Goal: the pressure that brings the band gap of HfWO5 (I4mm) to 3.488 eV, within 0.010 eV. Each run is a calculation with HSE06@PBE in GPAW 26.7.0. Structural relaxation was done beforehand with PBE. For reference, the settings that can be run are 0, 2.5, 5 and 10 GPa. Values in between cannot be computed directly.

The run at 0 GPa comes out at 3.262 eV. The starting point was the extreme setting, and the value it produced was too low. Because no setting lies further out, the remaining candidates are all on one side. Running 5 GPa gives 3.361 eV. Linearly, the last two runs point to about 11.4 GPa. The run at 10 GPa, as close as the settings allow, gives 3.491 eV. That is close enough to the target of 3.488 eV, and the search stops after three runs.